Using PET-MAD-S 1.6+D3(BJ) in UPET, we look through 10 crystals of four elements one by one for a volume per atom of 12.66 Å³, within 0.70 Å³. For every candidate, the mean atomic mass is known in advance and is listed below.

```json
[
  {"candidate": "In3AsPN", "structure": "Imm2", "mean atomic mass (u)": 77.39},
  {"candidate": "AlInCdS4", "structure": "R3m", "mean atomic mass (u)": 54.64},
  {"candidate": "CdAg2GeTe4", "structure": "Fmm2", "mean atomic mass (u)": 113.90},
  {"candidate": "Al3GaPN3", "structure": "P6_3mc", "mean atomic mass (u)": 27.96},
  {"candidate": "Lu2ScInN4", "structure": "I-4m2", "mean atomic mass (u)": 70.72},
  {"candidate": "Na2CdCl2F2", "structure": "P4/mmm", "mean atomic mass (u)": 38.18},
  {"candidate": "Li2NbCo3O8", "structure": "R-3m", "mean atomic mass (u)": 29.40},
  {"candidate": "Al6SbAsP4", "structure": "Pm", "mean atomic mass (u)": 40.21},
  {"candidate": "Cs2Cd2Br3Cl3", "structure": "Pmm2", "mean atomic mass (u)": 83.67},
  {"candidate": "YGaInN3", "structure": "Cc", "mean atomic mass (u)": 52.58}
]
```

Previous results for crystals of four elements point to a trend: a higher mean atomic mass mostly comes with a larger volume per atom. The search follows this trend. A first calculation, for Al6SbAsP4, yields a volume per atom of 21.92 Å³. Too high, then, so we look for a lower mean atomic mass and pick Al3GaPN3 (27.96 u). The result is 12.59 Å³. This is within tolerance. The answer is Al3GaPN3, with a value of 12.59 Å³, found after two runs.